How the volume per atom of YAl3O6 (R3) responds to strain along [0001] under uniaxial stress

We seek the strain along [0001] under uniaxial stress for which the volume per atom of YAl3O6 (R3) equals 9.69 Å³ within 0.01 Å³. The calculations are done with r2SCAN using the unnamed code. Calculations could be carried out at 0, +0.75, +1.5 and +2.25 % and at no other settings.

We begin at 0 %. The result is 9.60 Å³.

The value obtained so far is too low. Since stretching a crystal usually gives it more volume, the search moves to +1.5 %. This run gives 9.69 Å³. The result falls within the tolerance. In total, the search took two runs.